Using the unnamed code and PBE, we look for the share of N replaced by C at which the calculated density of states near the Fermi level of ScN (rock salt) equals 0.45 states/eV per atom, allowing a deviation of 0.02 states/eV per atom. You are limited to the settings 25, 50, 75 and 100 %, and no runs can be made at values in between.

We begin with a run at 25 %, which gives 0.25 states/eV per atom.

Run one took an extreme setting and fell short. Settings on one side are all that is left. Trying 75 % gives 0.60 states/eV per atom.

A straight line through the last two runs reaches the target at about 54 %. The nearest available setting is 50 %, and it gives 0.44 states/eV per atom.

The result is within the accepted tolerance, so we can stop.

The table below lists every run described above, in the order in which it was carried out.

| share replaced (%) | DOS within 0.4 eV of the Fermi level (states/eV per atom) |
|---|---|
| 25 | 0.25 |
| 75 | 0.60 |
| 50 | 0.44 |